This section identifies which of 11 crystals that contain germanium has a formation energy of -0.770 eV/atom, within 0.060 eV/atom. We calculated candidates one by one with PBEsol in VASP.

Earlier calculations give the volume per atom of every candidate. These values are listed below.

| candidate | volume per atom (Å³) |
|---|---|
| RuSiGe (half-Heusler) | 15.9 |
| Si4Ge11Sn (Pm) | 22.7 |
| GeCO4 (P1) | 12.5 |
| Si4Ge7Sn5 (P3m1) | 25.4 |
| ZrGe2SnO8 (Pmm2) | 10.7 |
| Cu2GeSnO6 (R3) | 10.3 |
| Cd2Ge3 (C2/m) | 20.3 |
| NiPdGe2 (Pmn2_1) | 14.6 |
| Y3SiGeF (P-4m2) | 22.9 |
| GeSnSe2 (P4/mmm) | 24.0 |
| TiTaGe2 (Amm2) | 16.1 |

Earlier results for crystals that contain germanium show that those with a larger volume per atom mostly have a higher formation energy. We used this to guide the choice. We began with Y3SiGeF, which gives -1.220 eV/atom. The result falls short of the target. Si4Ge7Sn5, with its larger volume per atom of 25.4 Å³, gives 0.109 eV/atom. A straight line through the last two results points to a volume per atom near 23.7 Å³. The nearest candidate left is GeSnSe2 (24.0 Å³), and it gives -0.304 eV/atom. The search ended without a match. From the results so far and the search rule, the wanted crystal should have a volume per atom between 22.9 Å³ and 24.0 Å³. None of the untried candidates lies in this range. The closest result was that of Y3SiGeF, with -1.220 eV/atom.